Here is how I searched 12 crystals of two elements for a minimum direct gap of 2.121 eV, within 0.100 eV. The runs used G0W0@PBE in VASP 6.6.1, one candidate at a time. Before these runs, the structures were relaxed with a different method, rev-vdW-DF2.

Here are the candidates with their known mean atomic masses:

| candidate | structure | mean atomic mass (u) |
|---|---|---|
| GeTe | rock salt | 100.11 |
| PbS | Cmcm | 119.63 |
| GaN | zinc blende | 41.87 |
| SiC | zinc blende | 20.05 |
| MoSe2 | R3m | 84.63 |
| MoO3 | Cmcm | 35.99 |
| GaS | P6_3/mmc | 50.89 |
| AlN | P6_3/mmc | 20.49 |
| ZnO | zinc blende | 40.69 |
| SnSe2 | CdI2 type | 92.22 |
| GaN | P-6m2 | 41.87 |
| GaP | P-6m2 | 50.35 |

The choice follows a trend seen for crystals of two elements: where the mean atomic mass is higher, the minimum direct gap is mostly smaller.

1. The first candidate was GaN (zinc blende). Its minimum direct gap came out at 2.772 eV.
2. That is too high, so I picked a crystal with a higher mean atomic mass: GaS, at 50.89 u. It gave 2.673 eV.
3. The last two results, on a straight line, call for a mean atomic mass near 101.18 u. Among the remaining crystals, GeTe is closest with 100.11 u. Its result was 0.314 eV.
4. The result was below the target. So I went to a lower mean atomic mass and chose MoSe2 (84.63 u). That gave 1.968 eV.

The search came up empty after four runs. For a target of 2.121 eV, the results and the search rule say the mean atomic mass should lie between 50.89 u and 84.63 u. No untried candidate does. MoSe2 was the closest, at 1.968 eV.